A worked example: thickness of a film with (100) faces and the electron affinity of HfO2 (P4_2/nmc)

The task is to find the thickness of a film with (100) faces at which HfO2 (P4_2/nmc) has an electron affinity of 1.979 eV. A result within 0.020 eV counts. We use r2SCAN in VASP. Before these calculations, each structure was relaxed with PBEsol. Runs are possible at 3.6, 5.3, 7.1 and 8.9 Å, and at no other setting.

First try: 7.1 Å. This gives 1.808 eV. That is too low. One run does not tell us which way to go. So we make a second run, at 8.9 Å. It gives 1.559 eV. That step made things worse. We switch to the other side and test 3.6 Å. It returns 1.990 eV. This is close enough to the target of 1.979 eV. We stop here.